## Screening of crystals that contain strontium for a target volume per atom

Calculations with PBE in GPAW are made, candidate by candidate, to find which of 15 crystals that contain strontium reaches a volume per atom of 27.93 Å³ within 0.90 Å³.

Known values of mean atomic mass for all candidates are given in the following table.

| candidate | mean atomic mass (u) |
|---|---|
| Sr3HfTi2O9 (P4/mmm) | 45 |
| SrZrTiPbO6 (Pmm2) | 53 |
| BaSrZr2Se6 (P-6m2) | 88 |
| Sr2TiMoS6 (I4/m) | 51 |
| SrLaCoO4 (Cmcm) | 50 |
| SrSnO3 (Pnma) | 51 |
| SrSnTe3 (P6_3/mmc) | 118 |
| Ba3SrSb2 (Immm) | 124 |
| BaSrGe6 (Fm-3m) | 83 |
| Sr2TiGeO6 (Fm-3m) | 39 |
| Sr2ZrSi2O8 (P4bm) | 35 |
| Ba2SrTi2SnO9 (Cmmm) | 48 |
| NaSrIn3P4 (P-43m) | 64 |
| SrCr2As2 (I4/mmm) | 68 |
| Sr2TaSnO6 (P4/mmm) | 57 |

Earlier results for crystals that contain strontium show that those with a higher mean atomic mass mostly have a larger volume per atom. For crystals that contain strontium, this is used to guide the choice.

A value of 14.93 Å³ is calculated for the first candidate, Sr2ZrSi2O8. With the result too low, SrCr2As2 is calculated next, as its mean atomic mass of 68 u is higher. The value obtained is 20.19 Å³. From a straight line through the two most recent points, a mean atomic mass of about 117 u is expected to meet the target. Among those left, SrSnTe3 (118 u) is nearest, and its result is 34.57 Å³. A straight-line estimate through the last two results gives a mean atomic mass of about 95 u. The nearest remaining candidate, BaSrZr2Se6 at 88 u, yields 28.38 Å³. The crystal sought is thereby found, and no further candidates are examined.